# Choosing the biaxial strain in the (0001) plane to tune the in-plane stress of ScAuGe (P6_3mc)

Question: which biaxial strain in the (0001) plane gives ScAuGe (P6_3mc) an in-plane stress of 1.2 GPa, to within 0.3 GPa? Runs with UPET 0.3.1 at the PET-OMAD-S level settle it. The calculations are limited to -1, -0.5, +0.5 and +1 %.

At +1 %, the starting value is 2.7 GPa. So far the result is too high, and more stretching needs more tensile stress. The search therefore moves to −0.5 %, with −1.4 GPa. A linear estimate from the last two runs puts the target at about +0.45 %, so we run the closest setting, +0.5 %, and get 1.4 GPa. This lies close enough to the target of 1.2 GPa, and the search is complete after three runs.